Finding the biaxial strain in the (0001) plane that gives HfSe2 (CdI2 type) the density we want

At which biaxial strain in the (0001) plane does HfSe2 (CdI2 type) reach a density of 7.26 g/cm³, within 0.01 g/cm³? We answer that by running r2SCAN+D3(BJ) calculations in VASP. We can only run it at -0.75, 0, +0.75 and +1.5 %, so those are the settings to pick from.

We start at 0 % and get 7.42 g/cm³. The value so far is too high, and we know that stretching a crystal usually lowers its density. That points us to +0.75 %, which gives 7.34 g/cm³. From a straight line through the last two runs, the target should be around +1.50 %. We run at +1.5 %, the nearest available setting, and get 7.26 g/cm³. That does it: at +1.5 % we get 7.26 g/cm³, which meets the target of 7.26 g/cm³ after three runs.